Calculations with PBE in VASP 6.6.1 are carried out on 9 crystals of space group I4/mmm, one at a time, to find one with a volume per atom of 21.36 Å³, within 0.80 Å³.

The following table lists the candidates and their known mean atomic mass.

```
candidate	mean atomic mass (u)
AlAs5	66.9
Be4Se3	39.0
MoH6	14.6
AlPd4	90.5
Mg5Se	33.4
Hf	178.5
In3Sb	116.6
MgH2	8.8
Al2Ru	51.7
```

In earlier results for crystals of space group I4/mmm, those with a higher mean atomic mass have mostly shown a larger volume per atom. The search makes use of this relation when selecting candidates.

The first calculation is carried out for In3Sb and yields a volume per atom of 28.14 Å³.

Since the result exceeds the target, the next candidate should have a lower mean atomic mass. AlAs5, at 66.9 u, is selected and yields 21.34 Å³.

The value agrees with the target of 21.36 Å³ within the tolerance, so this crystal is the one being looked for.